Here the question is which of 16 tellurium-doped crystals reaches a change in volume per atom of 1.283 %, within 0.070 %. The candidates are calculated with r2SCAN in the unnamed plane-wave code, one at a time. The table below lists the distance to the site's neighbours of each candidate, taken from earlier calculations.

```
candidate,crystal structure,defect,mean distance to neighbours (Å)
GaAs,zinc blende,"Te-doped, cell of 54 atoms",2.77
V5S4,I4/m,"Te-doped, cell of 27 atoms",2.64
Ag2HgSnSe2S2,C2,"Te-doped, cell of 32 atoms",2.79
BiFeO3,R3c,"Te-doped, cell of 40 atoms",2.15
K3NaSe2O8,P-3m1,"Te-doped, cell of 42 atoms",1.81
AlAs,wurtzite,"Te-doped, cell of 48 atoms",2.69
AlIn4Sb2P3,R3m,"Te-doped, cell of 30 atoms",2.82
GeSe2,I-42d,"Te-doped, cell of 48 atoms",2.57
AlN,zinc blende,"Te-doped, cell of 54 atoms",2.20
Cu3SbSe4,Pmn2_1,"Te-doped, cell of 32 atoms",2.60
MgGeP2,I-42d,"Te-doped, cell of 32 atoms",2.73
Sr2ZnSb2,Ibam,"Te-doped, cell of 30 atoms",2.95
In2O3,R-3c,"Te-doped, cell of 40 atoms",2.19
In2Ni3Se2,R-3m,"Te-doped, cell of 28 atoms",2.42
CdS,wurtzite,"Te-doped, cell of 48 atoms",2.85
InSb,wurtzite,"Te-doped, cell of 36 atoms",2.96
```

The choice is guided by earlier results for tellurium-doped crystals. In these, a larger distance to the site's neighbours mostly comes with a smaller change in volume per atom.

First we calculate Te-doped BiFeO3 and obtain 3.464 %.

Too high. Te-doped InSb, with a larger distance to the site's neighbours of 2.96 Å, comes next. It yields 1.276 %.

That is close enough to 1.283 %, and the search ends with this crystal.